## Matching a wanted ionisation energy within sheets that contain antimony

The task is to find which of 10 sheets that contain antimony reaches an ionisation energy of 5.96 eV ±0.06 eV. Candidates are run one by one with PBEsol+D3 in GPAW. The structures were relaxed with PBE+D3(BJ) beforehand. The band gap of every candidate is already known from previous calculations:

| candidate | form | band gap (eV) |
|---|---|---|
| Sb2Te2Se | 3 layers | 0.26 |
| BiSbTeSe2 | parallel, Se over Sb | 0.62 |
| Sb2Te3 | 3 layers | 0.28 |
| Sb2Se3 | 2 layers | 0.72 |
| BiSbI6 | 3 layers | 2.13 |
| Sb2S3 | single layer | 1.29 |
| BiSbTe2Se | turned 180°, Te over Sb | 0.50 |
| Bi2Sb4Te9 | single layer | 0.83 |
| BiSbS3 | single layer | 1.14 |
| Bi3SbTe6 | single layer | 0.94 |

Earlier results for sheets that contain antimony show that a larger band gap mostly goes with a higher ionisation energy, which guides the choice here. The first candidate is Bi2Sb4Te9, with an ionisation energy of 4.91 eV. Fell short. Next, BiSbI6, whose band gap is larger at 2.13 eV, gives 5.91 eV. That is the one, so no further candidates need to be checked.